The aim is to find, among 10 crystals that contain aluminium, one with an effective electron mass of 0.285 mₑ within 0.010 mₑ. Candidates are calculated one by one using PBE in VASP 6.6.1.

The band gap of each candidate is known from earlier calculations and is listed below.

```
candidate,structure,band gap (eV)
AlAgSeS,I2_12_12_1,1.5
AlGa2B3P3N3,P31m,0.7
Zn2Al3InO8,Cm,2.1
Lu2Al3N5,Immm,1.4
Al2GaInCu4O8,P2/m,1.1
AlIn4AsP4,Imm2,0.6
AlB3N4,P-43m,3.6
Al3InSb2P2,Pmm2,0.4
Al4AsP3,P-4m2,1.4
YScAl2In4N8,Fmm2,0.5
```

The search draws on a trend seen in earlier results for crystals that contain aluminium, where a larger band gap mostly comes with a larger effective electron mass. For the first candidate, YScAl2In4N8, the result is 0.106 mₑ. As the value falls short of the target, a crystal with a larger band gap is chosen next. This is AlAgSeS, at 1.5 eV, and the result is 0.174 mₑ. The last result is short of the target, so the search moves to Zn2Al3InO8, which has a larger band gap (2.1 eV). It returns 0.284 mₑ. With this result inside the tolerance, the crystal sought has been found.